We search 9 sheets that contain antimony for an effective electron mass of 1.78 mₑ, within 0.01 mₑ, running rev-vdW-DF2 in VASP 6.6.1 for one candidate at a time.

The table below lists the band gap for each candidate, taken from earlier calculations.

| candidate | form | band gap (eV) |
|---|---|---|
| Bi2Sb2Te5S | 2 layers | 0.416 |
| BiSbS2I2 | 2 layers | 1.506 |
| Sb2S3 | 3 layers | 0.398 |
| Sn2BiSb3Te8 | 2 layers | 0.381 |
| Sb4Te4SeS | 2 layers | 0.330 |
| BiSb3Te5Se | 2 layers | 0.365 |
| BiSb5Te7Se2 | 2 layers | 0.325 |
| Sb2Se3 | single layer | 0.798 |
| Ge3Sb2O9 | 2 layers | 3.243 |

Earlier results for sheets that contain antimony show that those with a larger band gap mostly have a larger effective electron mass. We use this to guide the choice. The calculation for BiSbS2I2, our first candidate, gives an effective electron mass of 0.30 mₑ. Because the result is too low, Ge3Sb2O9 is calculated next. Its band gap of 3.243 eV is larger, and it yields 1.78 mₑ. The value is within the tolerance, so the search ends with this crystal after two runs.